Finding the strain along [100] under uniaxial stress that gives TiAu4 (I4/m) the wanted density

Using MACE-MPA-0 in MACE, we look for the strain along [100] under uniaxial stress at which the density of TiAu4 (I4/m) equals 15.882 g/cm³ to within 0.005 g/cm³. Keep in mind that calculations are available only at -1.5, -0.75, 0, +0.75 and +1.5 %, so the answer has to be one of these settings.

The first run, at 0 %, gives 15.934 g/cm³. So far the result is too high. Recall that stretching a crystal usually lowers its density. Following that, we try +1.5 % next and obtain 15.883 g/cm³. The target is met within the tolerance, and the search is complete.